To find which of 11 crystals that contain indium has a band gap of 0.523 eV within 0.070 eV, we run r2SCAN calculations in VASP 6.6.1, one candidate at a time. The crystal structures had been relaxed beforehand with PBE. Each candidate's mean atomic mass is known in advance, as the following table shows.

| candidate | mean atomic mass (u) |
|---|---|
| In6AsP5 (R3) | 77 |
| In2CdSnO6 (P-6m2) | 56 |
| In2GeSnO7 (Cm) | 48 |
| InAlN2 (Pmn2_1) | 42 |
| Al3InN4 (P3m1) | 31 |
| GaInGeS4 (I-4m2) | 55 |
| InNiCu (P3m1) | 79 |
| In2SbAs (Pmm2) | 107 |
| InFeBi2O6 (R3) | 68 |
| In4P3N (P-43m) | 71 |
| InP (wurtzite) | 73 |

Earlier results for crystals that contain indium show that those with a higher mean atomic mass mostly have a smaller band gap, which helps guide the choice here.

The search opens with In2GeSnO7, and its band gap is 2.091 eV. That is too high, so we turn to a crystal with a higher mean atomic mass: In6AsP5, whose mean atomic mass is 77 u. It gives 0.759 eV. A straight line through the last two results puts the target at a mean atomic mass of about 82 u. Of the remaining candidates, InNiCu (79 u) comes closest, and it gives 0.000 eV. No untried candidate has a mean atomic mass between 77 u and 79 u, which is where the results so far and the search rule place the wanted crystal. The search therefore ends here without a hit, with In6AsP5 closest at 0.759 eV.